The task is to find, among 14 crystals that contain tantalum, one with a longitudinal speed of sound of 6.28 km/s to within 0.10 km/s. Candidates are calculated one by one with PET-OMat-S in UPET.

The following table gives the known mean atomic mass of every candidate.

| candidate | structure | mean atomic mass (u) |
|---|---|---|
| TaCo6Mo | P4/mmm | 79 |
| Ti3Ta2NbC6 | C2/m | 56 |
| Zr2TaSi2 | P4/mbm | 84 |
| Ta3VN2 | P3m1 | 104 |
| Ta3SbN4O4 | Cm | 65 |
| TiTaAl8Co2 | Imm2 | 47 |
| Ta3WN4 | P-6m2 | 98 |
| ZrTaSi2 | Pmc2_1 | 82 |
| TaGaO4 | C2/m | 52 |
| TaVN2 | P3m1 | 65 |
| TaVNi4 | Pmmn | 78 |
| Ta4Co7Ag | C2/m | 104 |
| TaSi7C8 | P3m1 | 30 |
| TaSeN | P4/nmm | 91 |

For crystals that contain tantalum, earlier calculations indicate that the longitudinal speed of sound is mostly lower where the mean atomic mass is higher. The selection of candidates follows this trend.

TaVNi4 is taken first. Its longitudinal speed of sound is 5.29 km/s. With the result below the target, Ti3Ta2NbC6 follows, having a mean atomic mass of 56 u, which is lower. Its result is 7.70 km/s. With the result above the target, Ta3SbN4O4 follows, having a mean atomic mass of 65 u, which is higher. Its result is 6.23 km/s. As the value meets the target of 6.28 km/s within the tolerance, the search ends with this crystal.